## GaInO3 (R-3): biaxial strain in the (0001) plane required for a target band gap

At which biaxial strain in the (0001) plane does the band gap of GaInO3 (R-3) come to 1.22 eV, within 0.02 eV? This is determined with PBE in the unnamed code. Calculations are available only at -2, -1, 0, +1 and +2 %.

We start at 0 %, which gives 1.48 eV. The result is above the target. To find the direction, a second run is made at -1 %, which gives 1.58 eV.

A linear estimate from the last two runs puts the target at about +2.6 %. The nearest setting available is +2 %, which gives 1.22 eV. The target of 1.22 eV is thus met within tolerance, after three runs.